**Choosing the number of layers at which SnSeS (P3m1) attains a required band gap**

For SnSeS (P3m1), which number of layers gives a band gap of 1.631 eV, within 0.030 eV? We answer this with calculations in VASP, using HSE06. Before these calculations, the structures were relaxed with PBE+D3(BJ). Calculations can be run only at the following settings: 1, 2, 3 and 4 layers.

At 3 layers, the starting point, the result is 1.304 eV. That is too low, and one run does not show which way to go, so a second run is made at 2 layers. It gives 1.493 eV. The last step helped but did not reach the target. The next run, further along at 1 layer, gives 1.640 eV. The value lies inside the tolerance, so the search finishes with three runs.